This section looks for the biaxial strain in the (001) plane that gives K2S3 (Cmc2_1) a density of 2.18 g/cm³, allowing a tolerance of 0.01 g/cm³. The calculations were carried out with PBEsol in the unnamed code. Only a fixed set of settings was available for the calculations, namely -3, -1.5, 0, +1.5 and +3 %, so the answer has to be one of these.

The search began with a run at 0 %, giving 2.22 g/cm³.

It is known that stretching a crystal usually lowers its density. As the result up to this point was too high, this pointed towards +3 %, which gave 2.13 g/cm³.

A straight line through the last two runs reaches the target at about +1.3 %. The nearest available setting is +1.5 %, which gives 2.18 g/cm³.

This is close enough to 2.18 g/cm³ to meet the tolerance, and so the search ended.